MgP4 (P2_1/c): the share of P replaced by As is sought at which the onset of strong absorption equals 2.36 eV within 0.04 eV. Runs use r2SCAN (shifted to the G0W0@r2SCAN gap) in VASP. The available settings are limited to 0, 12.5, 50, 75 and 100 %.

Run 1 at 75 % yields 2.20 eV. Below target, direction not yet known. A second run at 12.5 % yields 2.78 eV. The last two runs, joined by a straight line, put the target near 58 %. The run at 50 %, the closest setting available, gives 2.34 eV. The target is 2.36 eV, and this result is within tolerance. The search ends after three runs.